Which biaxial strain in the (100) plane gives PtIrW2 (Pmm2) a Fermi velocity of 5.211 ×10⁵ m/s, within 0.020 ×10⁵ m/s, is the question here, and calculations with WC in GPAW 26.7.0 settle it. A prior relaxation with r2SCAN supplies the crystal structures for these calculations. Only the settings -2.25, -1.5, -0.75 and 0 % enter the calculations, so the answer must come from among them.

At 0 %, the first calculation yields 5.242 ×10⁵ m/s. With the first run at the edge of the range and its value too high, every remaining candidate lies on one side. The search turns to -1.5 % and obtains 5.031 ×10⁵ m/s.

Since the runs at -1.5 % and 0 % bracket the target, we try -0.75 %, which lies between them, and obtain 5.159 ×10⁵ m/s. The neighbouring settings -0.75 % and 0 % give results on either side of 5.211 ×10⁵ m/s, but neither falls within the tolerance. The closer of the two is 0 %, with 5.242 ×10⁵ m/s. A straight line between the two results reaches the target at about -0.28 %.